Among 15 crystals that contain phosphorus, a crystal with a transverse speed of sound of 2.461 km/s ± 0.060 km/s is sought. Candidates are calculated one by one with PET-MAD-S 1.6 in UPET 0.3.1. Earlier calculations give the following values of the volume per atom for the candidates.

```
candidate           volume per atom (Å³)
Al2InAsP2 (Cm)                      22.9
Zr2Ge2PBr (P4mm)                    19.0
Ca3PF3 (Pm-3m)                      21.0
TaNbP4 (Cm)                         16.0
AlGa3Sb3P (Pmm2)                    26.6
TaVP2 (Pmm2)                        14.5
Al5Ga2As5P2 (R3m)                   22.2
MgSiAsP (R3m)                       22.6
B4SbAsP2 (Pmm2)                     13.6
In5As2P3 (Cm)                       26.8
GaIn5P6 (P3m1)                      24.8
Ca6Ag6SbAsP4 (P-6)                  21.0
Al2In8SbAs3P6 (Pm)                  26.2
GaAlP2 (P3m1)                       20.4
Sr2AuP (Heusler)                    26.4
```

Earlier results for crystals that contain phosphorus show that those with a larger volume per atom mostly have a lower transverse speed of sound. This guides the choice of candidates.

Run 1: Al2InAsP2, transverse speed of sound 3.223 km/s. Too high. Moving to a larger volume per atom, In5As2P3 (26.8 Å³) is calculated next and gives 2.330 km/s. Linear estimate from the last two points: target at a volume per atom of about 26.2 Å³. Closest remaining candidate: Al2In8SbAs3P6, at 26.2 Å³. Result: 2.468 km/s. This crystal satisfies the tolerance for the target value 2.461 km/s, which ends the search after three runs.